**ZrO2 (P4_2/nmc): mean nearest-neighbour distance against biaxial strain in the (001) plane**

Which biaxial strain in the (001) plane brings the mean nearest-neighbour distance of ZrO2 (P4_2/nmc) to 2.0947 Å? We accept results within 0.0020 Å. Each run is done with Quantum ESPRESSO at the PBEsol level. Only the settings 0, +1.2, +2.4 and +3.6 % are available for runs.

Run 1 is at +1.2 % and gives 2.0841 Å.
The last result is too low. The relevant physics is that stretching a crystal usually moves its atoms apart. +2.4 % lies on the side this suggests. Its result is 2.0950 Å.
This matches 2.0947 Å within the tolerance. No further runs are needed.